Here is how I found the biaxial strain in the (001) plane at which ZrTiV2Co4Si4 (Pm) has a density of 6.211 g/cm³, to within 0.020 g/cm³. All runs were done with PBE in VASP. Bear in mind that the calculations can be set up at -2, -1, 0, +1 and +2 % and at no other settings.

My starting point was +2 %, and the result there was 6.124 g/cm³.

Since the value was too low and stretching a crystal usually lowers its density, the sensible next step was +1 %. It gave 6.199 g/cm³.

Since this lies within the tolerance, the search was complete after two runs.